Out of 10 crystals with the antifluorite structure, the goal is one with a maximum zone-centre phonon frequency without LO shift of 123.00 cm⁻¹, within 8.00 cm⁻¹. Candidates are calculated one after another with PET-OMAD-S in UPET 0.3.1.

The mean nearest-neighbour distance of every candidate is available from previous calculations, listed below.

\begin{tabular}{lr}
\hline
candidate & mean nearest-neighbour distance (Å) \\
\hline
Na2Te & 3.14 \\
Be2B & 1.97 \\
Na2O & 2.40 \\
K2Pt & 3.24 \\
Al2Ru & 2.51 \\
Mg2Ge & 2.75 \\
Na2S & 2.82 \\
In2Au & 2.83 \\
Hg2Ge & 2.85 \\
Na2Se & 2.94 \\
\hline
\end{tabular}

For crystals with the antifluorite structure, previous results suggest that the mean nearest-neighbour distance and the maximum zone-centre phonon frequency without LO shift tend to move in opposite directions. So a candidate with a larger mean nearest-neighbour distance is likely to have a lower maximum zone-centre phonon frequency without LO shift. First up is Na2O, with a maximum zone-centre phonon frequency without LO shift of 274.33 cm⁻¹. The result is above the target, so I moved to a crystal with a larger mean nearest-neighbour distance, namely Mg2Ge (2.75 Å). That gives 249.18 cm⁻¹. That is too high, so the next candidate should have a larger mean nearest-neighbour distance: Na2Se, with 2.94 Å. It gives 173.25 cm⁻¹. The linear estimate through the last two runs is a mean nearest-neighbour distance near 3.07 Å. The best match left is Na2Te, with 3.14 Å, giving 152.69 cm⁻¹. Too high. A larger mean nearest-neighbour distance should help, so K2Pt is next, with a mean nearest-neighbour distance of 3.24 Å, and it gives 118.12 cm⁻¹. So this crystal is the one, found after five runs.